# Finding the pressure that gives Ti3V2CN4 (R3m) a chosen lattice parameter c

Using PBEsol in VASP, we look for the pressure at which the lattice parameter c of Ti3V2CN4 (R3m) equals 35.76 Å to within 0.02 Å. For this question the available settings are 0, 3, 6, 9 and 12 GPa. Intermediate values cannot be run.

Our starting point is 0 GPa, which gives 36.07 Å. The result so far is too high, and pressure usually shortens the lattice parameters. On that basis the search continues with 3 GPa, which returns 35.96 Å.

A linear estimate from the last two runs puts the target near 8.5 GPa. We run at 9 GPa, the closest setting available, and get 35.75 Å. Since this is within the tolerance, we stop here.